I wanted to know at which biaxial strain in the (001) plane the volume per atom of CoCuAu2Pd2 (Pm) would come to 14.83 Å³, within 0.03 Å³. This was worked out with PBE calculations in VASP 6.6.1. For this question, the available settings were -2, -1, 0, +1 and +2 %, and each run used one of these values.

A first run was made at 0 %. It gave 15.17 Å³.

At this point the value was too high. From physics, stretching a crystal usually gives it more volume. Following this, -2 % was run next and gave 14.84 Å³.

As this was close enough to 14.83 Å³, the search was finished.